## Finding the biaxial strain in the (0001) plane that gives LiBiO3 (R-3c) a set volume per atom

We calculate the volume per atom of LiBiO3 (R-3c) with PBEsol in VASP at several values of the biaxial strain in the (0001) plane until it equals 11.87 Å³ within 0.02 Å³. Runs can be made at -3, -2, -1 and 0 % only.

The run at 0 % comes out at 11.99 Å³. The value is too high. Since stretching a crystal usually gives it more volume, the next setting is −2 %, which gives 11.75 Å³. Drawing a straight line through the last two results gives roughly −1.0 %. The closest setting, −1 %, yields 11.87 Å³. −1 % meets the target with 11.87 Å³. Total: three runs.